The question is which of 11 crystals of three elements reaches a Debye temperature of 233.46 K, to within 20.00 K. Each candidate is calculated in turn using SG4 in VASP 6.6.1.

Each candidate's mean atomic mass is known in advance and is given in the following table.

| candidate | structure | mean atomic mass (u) |
|---|---|---|
| CaGeO3 | cubic perovskite | 32.1 |
| Ca2MgO3 | P-3m1 | 25.4 |
| In2SbAs | P-4m2 | 106.6 |
| MgGeN2 | I-42d | 31.2 |
| Sc2GaCu | P4/mmm | 55.8 |
| ScCuSe2 | I-42d | 66.6 |
| Ga2In5As7 | R3m | 88.4 |
| SnPb3Te4 | Pm-3m | 156.3 |
| Ga2In5N7 | R3m | 58.0 |
| Ga2TeS2 | I4_1md | 66.2 |
| Ga2TeSe2 | I4_1md | 85.0 |

For crystals of three elements, earlier results show that a higher mean atomic mass mostly goes with a lower Debye temperature, and the choice of candidates followed this trend.

1. Ca2MgO3 is calculated first, with a result of 687.84 K.
2. The result is above the target, so we choose a crystal with a higher mean atomic mass, namely In2SbAs (106.6 u). It gives 207.09 K.
3. A linear estimate from the last two results points to a mean atomic mass of about 102.1 u. The closest remaining candidate is Ga2In5As7, with 88.4 u, which gives 247.74 K.

This is within the tolerance, and the search ended after three runs with this crystal.